## Screening crystals of space group R3m that contain oxygen for a given density

Using SevenNet-0 in SevenNet 0.13.0, we calculate the density of 12 crystals of space group R3m that contain oxygen one by one until a value of 5.8 g/cm³, within 0.2 g/cm³, is found. For each candidate, the mean atomic mass is available in advance, as listed below.

```
candidate    mean atomic mass (u)
ZrSnPb2O6                    72.0
Si3GeO8                      23.7
LaLuCO                       85.5
MgZnCd2O4                    47.3
BaZrO2F2                     49.8
Ca3SbPO8                     30.8
In2Cd3O6                     60.3
MgZnAl3GaO8                  26.3
Ga2Cd3O6                     52.1
CaPt3PbO8                    73.9
LiMg5O3F5                    19.4
SrNb3O6                      46.2
```

The choice of candidates follows a trend from earlier results for crystals of space group R3m that contain oxygen: a higher mean atomic mass mostly comes with a higher density. CaPt3PbO8 is calculated first and gives a density of 8.6 g/cm³. This is above the target, so a crystal with a lower mean atomic mass is next: SrNb3O6, with 46.2 u. It gives 6.2 g/cm³. Since the result exceeds the target, the next candidate has a lower mean atomic mass. This is Ca3SbPO8 (30.8 u), which gives 3.8 g/cm³. No untried candidate has a mean atomic mass in the interval from 30.8 u to 46.2 u, which is where the results and the search rule locate the wanted crystal. The search therefore stops here. The nearest result was that of SrNb3O6, 6.2 g/cm³.